This page records a search among 13 crystals that contain selenium for a band gap of 0.4 eV, with a tolerance of 0.1 eV. Each candidate is calculated in turn with mBJ in VASP 6.6.1. The crystal structures were relaxed beforehand with r2SCAN.

The table below gives the mean atomic mass of each candidate, which is already known.

| candidate | mean atomic mass (u) |
|---|---|
| CdAg2GeSe4 (I-42m) | 89.58 |
| Sn4TeSe3 (Cmmm) | 104.92 |
| Zn2Cd3Se2S3 (Cm) | 72.21 |
| AlGaCu2Se2S2 (C2) | 55.73 |
| Cd5Te4Se (R3m) | 115.14 |
| Cd6SeS5 (P3m1) | 76.14 |
| MgSe (R3m) | 51.64 |
| Zn4Te2SeS (P3m1) | 78.47 |
| ZnCd4HgSe5S (P1) | 95.21 |
| LuVSe4 (I4_1/amd) | 90.30 |
| InBi3Te5Se (Cm) | 145.87 |
| Hg5Se2S3 (Cm) | 125.71 |
| Zn2AlAgSe4 (I-42m) | 72.69 |

For crystals that contain selenium, previous results suggest that the band gap is usually smaller when the mean atomic mass is higher. This steers the search.

Starting with ZnCd4HgSe5S, the result is 1.7 eV. Since the value is too high, a crystal with a higher mean atomic mass comes next. That is Hg5Se2S3, at 125.71 u, and it yields 0.3 eV. That matches the target of 0.4 eV, and the search stops after two runs.